We search among 11 crystals of three elements for one with a transverse speed of sound of 3.4 km/s. A difference of 0.1 km/s is allowed. Each candidate is calculated in turn with SevenNet-0 in SevenNet 0.13.0. The table gives the known mean atomic mass of each candidate.

| candidate | mean atomic mass (u) |
|---|---|
| Fe2PdPt (Pmmm) | 103.30 |
| Al2CuAg (P-6m2) | 56.34 |
| CoPdPt (P3m1) | 120.14 |
| Zr2Hf2O (P4/mmm) | 111.09 |
| CoRuSn8 (I-4c2) | 110.97 |
| HfTa2Si6 (C222) | 78.77 |
| Sc2Zn2O5 (P6_3/mmc) | 33.41 |
| K2MgH4 (I4/mmm) | 15.22 |
| BaSbO3 (R-3) | 61.42 |
| Ca6ZrO8 (Fm-3m) | 30.65 |
| AgRh2Ru (P3m1) | 103.69 |

Among crystals of three elements, a higher mean atomic mass mostly goes with a lower transverse speed of sound. Earlier results show this. It guides our choice.

Our first choice is Al2CuAg. The calculated transverse speed of sound is 1.8 km/s.

The result is too low. A crystal with a lower mean atomic mass should help. We choose K2MgH4, at 15.22 u, and get 3.4 km/s.

The result is close enough to 3.4 km/s, and the search stops here.